Searching crystals that contain copper for a wanted elastic constant C13

Which of 10 crystals that contain copper has an elastic constant C13 of 53.7 GPa, within 5.0 GPa? We calculate the elastic constant C13 for one candidate at a time. Each run uses PET-OMat-S in UPET.

We start from known values. The table shows the volume per atom of each candidate, taken from earlier calculations.

| candidate | structure | volume per atom (Å³) |
|---|---|---|
| Mg2AlCuTe4 | I-42m | 31.15 |
| Na3CuI4 | R-3m | 31.37 |
| Al2CuIr | P6_3mc | 14.83 |
| CuIr2 | I4/mcm | 13.90 |
| In2CuAu | P-3m1 | 21.30 |
| AlCoCuRu | P4mm | 12.42 |
| MgCuP | P6_3/mmc | 15.65 |
| Fe2CuAuAs2 | P-4m2 | 15.21 |
| CuSbTe2 | R3m | 32.28 |
| MgCdCu2O4 | R3m | 12.96 |

For crystals that contain copper, earlier results link two properties. A larger volume per atom mostly comes with a lower elastic constant C13. We pick candidates with this in mind.

The first calculation is for Fe2CuAuAs2. It gives 88.8 GPa. We are above the target. Next is In2CuAu, with a larger volume per atom of 21.30 Å³. Its result is 50.5 GPa. The tolerance is met. We have found the crystal we were looking for.